Finding the pressure that gives HfC (rock salt) a set electron mean free path at 300 K

The electron mean free path at 300 K of HfC (rock salt) depends on the pressure. We look for the setting that gives 26.2 nm, within 0.3 nm. Each run uses PBEsol in the unnamed code. The runs exist for 0, 4, 8 and 16 GPa, and for no other settings.

The first run, at 16 GPa, gives 29.9 nm. The first run used a setting at one end of the range and gave a value that is too high. Only settings on one side remain. The next run therefore uses 4 GPa, which gives 25.6 nm. The results at 4 GPa and 16 GPa bracket the target. The next run, at 8 GPa, lies between them and yields 27.0 nm. The search ends without a match. Results for 4 GPa and 8 GPa bracket the target of 26.2 nm, but both miss the tolerance. We report 4 GPa as the closest, at 25.6 nm. Linear interpolation puts the target near 5.7 GPa.